At what pressure does the minimum direct gap of MoH3F3 (R3m) reach 2.85 eV, to within 0.01 eV? We answer this with LDA calculations in GPAW 26.7.0. The crystal structures had been relaxed beforehand with a different method, HSE06+D3. Since calculations could be done at 0, 4, 8 and 12 GPa only, the question must be answered among these values.

At 0 GPa, the starting point, the result is 2.79 eV. The first run used a setting at the end of the available range, and its result was too low. Only settings on one side therefore remain, and the next to try is 4 GPa, which gives 2.85 eV. The result is therefore acceptable and no further runs are needed.